The question for FeCu2WSb2 (P4mm) is at which strain along [110] under uniaxial stress its maximum atomic spin moment reaches 1.91 μB, within 0.01 μB. We answer it with PBEsol calculations in GPAW. The calculations can be done at 0, +1.5, +3 and +4.5 % and at no other settings.

A first run at 0 % yields 1.74 μB. The first run already used the setting at the end of the range, and its value came out too low. Only settings on one side remain, so the next run used +1.5 %, which gave 1.80 μB. The last two runs define a straight line that crosses the target at about +4.2 %. At +4.5 %, the closest setting we can use, the result is 1.91 μB. That meets the target of 1.91 μB within the tolerance, which ends the search after three runs.

For reference, all of these runs are collected in the following table in the order they were carried out.

```
strain (%)  max. spin moment of an atom (μB)
0                                       1.74
1.5                                     1.80
4.5                                     1.91
```